Tuning the lattice parameter a of Sn3As2 (Pn-3m) through the pressure

The question here is at which pressure the lattice parameter a of Sn3As2 (Pn-3m) reaches 6.779 Å, within 0.004 Å, and we answer it with PET-OMat-S calculations in UPET. Now, runs can be done at 0, 0.5, 1 and 1.5 GPa, but not at any other setting.

Beginning at 0 GPa, the result is 6.810 Å.

The value so far is too high, and since pressure usually shortens the lattice parameters, the next setting to try is 0.5 GPa, which gives 6.777 Å.

That is close enough, and with two runs made the search is finished.